**Target formation energy: candidates from crystals of four elements**

Runs with r2SCAN in the unnamed code are made on 13 crystals of four elements, one candidate at a time, to find one with a formation energy of -1.503 eV/atom to within 0.100 eV/atom. From earlier work, the mean nearest-neighbour distance of each candidate is as follows.

```
candidate   structure  mean nearest-neighbour distance (Å)
ZrHf2SiO8         R3m                                2.037
NaGaSnS4          I-4                                2.372
HfAlCN            R3m                                2.177
Zr2Ta2ReW        C2/m                                2.834
Na4WMoO8        F-43m                                1.950
AlGa3Sb3P        Pmm2                                2.563
Al2GaInP4        P3m1                                2.390
ZnCdHg4Te6         Cm                                2.761
Sr2ZrPbO6        I4/m                                2.194
Al2Ga4AsP5       Pmm2                                2.374
Ti2CoNiO6          R3                                1.903
SrHf2PbO6        Pmm2                                2.153
Al2Ag2Se3S         C2                                2.385
```

Among crystals of four elements, a larger mean nearest-neighbour distance has mostly gone with a higher formation energy in earlier results. The search uses this as a guide. The calculation for ZnCdHg4Te6, the first candidate, gives -0.314 eV/atom. Above target, hence a candidate with a smaller mean nearest-neighbour distance: Al2GaInP4, with 2.390 Å, giving -0.566 eV/atom. Too high. Moving to a smaller mean nearest-neighbour distance, we try SrHf2PbO6 (2.153 Å), which gives -3.188 eV/atom. On a straight line through the last two results, the target would lie at a mean nearest-neighbour distance of roughly 2.305 Å. Among the remaining candidates NaGaSnS4 comes closest, with 2.372 Å. It gives -0.859 eV/atom. As the result is above the target, the next candidate should have a smaller mean nearest-neighbour distance. Sr2ZrPbO6, at 2.194 Å, comes out at -2.748 eV/atom. Search closed without a match. On the results so far and the rule guiding the search, the crystal sought should have a mean nearest-neighbour distance between 2.194 Å and 2.372 Å, but none of the untried candidates falls in that range. The nearest result was that of NaGaSnS4, at -0.859 eV/atom.